# Screening crystals of space group R3m that contain tin by maximum zone-centre phonon frequency without LO shift

Among 11 crystals of space group R3m that contain tin, we look for one with a maximum zone-centre phonon frequency without LO shift of 393 cm⁻¹, to within 20 cm⁻¹. Candidates are calculated one after another with PET-MAD-S 1.6 in UPET.

Earlier calculations give the bulk modulus of each candidate:

| candidate | bulk modulus (GPa) |
|---|---|
| Si4GeSn5 | 54.98 |
| Si4GeSn3 | 60.31 |
| Si9Sn | 80.05 |
| Cd2SnPb2Te5 | 42.38 |
| Si4Ge2SnC3 | 121.87 |
| Ga3Pt2Sn | 101.93 |
| Sn2Pb3SeS4 | 53.83 |
| Si3Ge3Sn2C2 | 86.02 |
| Si2Ge7Sn | 63.06 |
| Si3Ge4Sn3 | 60.38 |
| GeSnTeSe | 27.10 |

Earlier results for crystals of space group R3m that contain tin show that those with a higher bulk modulus mostly have a higher maximum zone-centre phonon frequency without LO shift. This guides the choice of the next candidate.

The calculation for Si4GeSn3, the first candidate, gives 457 cm⁻¹. This is too high, so the next candidate has a lower bulk modulus: Sn2Pb3SeS4, at 53.83 GPa. It gives 245 cm⁻¹. This is too low, so the next candidate has a higher bulk modulus: Si4GeSn5, at 54.98 GPa. It gives 397 cm⁻¹. This is the crystal sought. It was found after three runs.